# Which volume per atom gives AuBi (rock salt) the pressure we want?

At which volume per atom does the pressure of AuBi (rock salt) reach 3.6 GPa, within 0.4 GPa? We answer this with r2SCAN calculations in the unnamed plane-wave code. In this exercise, calculations are limited to 24.415, 25.794, 25.941, 26.164 and 27.212 Å³.

Starting at 25.941 Å³, we obtain -1.5 GPa. At this point the result is too low, and a smaller volume means a higher pressure. The search therefore continues with 24.415 Å³, which yields 3.7 GPa. That meets the target of 3.6 GPa within the tolerance, and the search ends. For exactly 3.6 GPa, interpolating between the runs gives a setting of about 24.444 Å³.